# Tuning the volume per atom of Sc6FeSb2 (P-62m) by biaxial strain in the (0001) plane

At what biaxial strain in the (0001) plane would the volume per atom of Sc6FeSb2 (P-62m) reach 20.87 Å³, within 0.03 Å³? Calculations with PET-OMAD-S in UPET 0.3.1 were used to find out. Only a fixed set of settings was available for the simulations: -3, -2, -1 and 0 %.

Starting at 0 %, the calculation returned 21.05 Å³.

The value so far was too high. Since stretching a crystal usually gives it more volume, the next run used -1 %, which gave 20.87 Å³. This result fell within the tolerance, so no further runs were needed. In all, the search took two runs.